## Search over the biaxial strain in the (0001) plane for a target density of GaP (wurtzite)

The aim was to find the biaxial strain in the (0001) plane at which the density of GaP (wurtzite) reached 4.06 g/cm³ within 0.01 g/cm³. This was determined from PET-OMAD-S calculations in UPET. The grid of settings comprised -1.5, -0.75, 0, +0.75 and +1.5 % only.

At -1.5 %, the initial calculation yielded 4.26 g/cm³. The result was too high. It is known that stretching a crystal usually lowers its density. The search therefore moved to 0 %, and this run gave 4.16 g/cm³. From the last two points, a linear estimate put the target at roughly +1.50 %. The closest setting, +1.5 %, was used next and gave 4.06 g/cm³. The value was within the tolerance, and the search was complete after three runs.

In the order of execution, the runs described in this section were as follows.

```json
[
  {"strain (%)": -1.5, "density (g/cm³)": 4.26},
  {"strain (%)": 0, "density (g/cm³)": 4.16},
  {"strain (%)": 1.5, "density (g/cm³)": 4.06}
]
```